The question is which of 9 crystals of space group Cm has a transverse speed of sound of 2.870 km/s, within 0.040 km/s. The transverse speed of sound is calculated for one candidate at a time, with GFN1-xTB in tblite. The mean nearest-neighbour distance of every candidate is known from earlier calculations. It is shown below.

| candidate | mean nearest-neighbour distance (Å) |
|---|---|
| SiGe3Sn2 | 2.493 |
| AlGaIn3P5 | 2.456 |
| Ga2AsP | 2.456 |
| Si4Ge5Sn2C | 2.327 |
| Al3Ga5As4P4 | 2.417 |
| In2AsP | 2.589 |
| Al2AsP | 2.385 |
| Al4Ga4As3P5 | 2.402 |
| AlB4AsN4 | 1.529 |

Earlier results for crystals of space group Cm show a pattern. Those with a larger mean nearest-neighbour distance mostly have a lower transverse speed of sound. This guides our choice among them.

1. The first candidate is AlGaIn3P5. Its transverse speed of sound comes out at 2.760 km/s.
2. The result is too low. The search moves to a smaller mean nearest-neighbour distance. The next candidate is Al2AsP, at 2.385 Å. It yields 3.271 km/s.
3. Since the result is too high, the next candidate has a larger mean nearest-neighbour distance. It is Al3Ga5As4P4, whose mean nearest-neighbour distance is 2.417 Å. The calculation gives 2.858 km/s.

This crystal meets the target within the tolerance. No further candidates are needed.